The question is at what isotropic strain the energy above the undeformed crystal of Sn (diamond) equals 15 meV/atom, give or take 2 meV/atom. Each run is an r2SCAN calculation in the unnamed code. The available settings are +0.5, +1, +1.5, +2, +2.5 and +3 %, and no others.

The first run, at +0.5 %, gives 1 meV/atom. The value so far is too low. Since the energy rises as the crystal is deformed further, the next setting to try is +2 %. It gives 16 meV/atom. That matches 15 meV/atom within the tolerance, so no more runs are needed.